The task is to find which of 10 crystals of space group P-6m2 that contain chlorine has a density of 6.91 g/cm³, within 0.10 g/cm³. The density is calculated with PBE+D3(BJ) in VASP 6.6.1, one candidate at a time.

The mean atomic mass is already known for all candidates. It is listed in the following table.

| candidate | mean atomic mass (u) |
|---|---|
| VSbAs2Cl2 | 66 |
| ScNbP2Cl2 | 45 |
| LiNbNCl | 37 |
| TaMoP2Cl2 | 68 |
| TaSbAs2Cl2 | 87 |
| K3BrCl2 | 45 |
| WMoP2Cl2 | 69 |
| Cu2AsCl | 59 |
| NbSbAs2Cl2 | 73 |
| TaMoN2Cl2 | 63 |

Within crystals of space group P-6m2 that contain chlorine, earlier results show a higher mean atomic mass mostly paired with a higher density, and this is what guides the choice here. First we calculate TaMoP2Cl2, which gives 6.55 g/cm³. Too low. Following the rule of thumb, we choose NbSbAs2Cl2, whose mean atomic mass of 73 u is higher, and find 5.71 g/cm³. Against expectation, NbSbAs2Cl2 ends up further from the target. The mean atomic mass is a guide, not a law, and the search continues. To bring the value up, we move to a higher mean atomic mass and take TaSbAs2Cl2, at 87 u. The calculation gives 6.95 g/cm³. With this, the crystal that matches the target of 6.91 g/cm³ has been found.